We look for the pressure at which MgTiO3 (P4mm) has a band gap of 3.81 eV. A deviation of up to 0.02 eV is accepted. Each run is an mBJ calculation with VASP 6.6.1. We did not relax the structures again here. They had already been relaxed with r2SCAN. Runs are only possible at 0, 2.5, 5 and 10 GPa.

Run 1 is at 0 GPa and gives 4.19 eV. Run one sat at the edge of the available settings. The value it gave was too high. So the search can only move one way from here. Next up is 2.5 GPa, which gives 4.10 eV. The last two runs suggest, by a straight line, a setting of about 10.6 GPa. The closest we can use is 10 GPa. It gives 3.82 eV. This value is close enough to the target of 3.81 eV. The search took three runs.

Here is the full list of runs. The order is the order in which they were made.

| pressure (GPa) | band gap (eV) |
|---|---|
| 0 | 4.19 |
| 2.5 | 4.10 |
| 10 | 3.82 |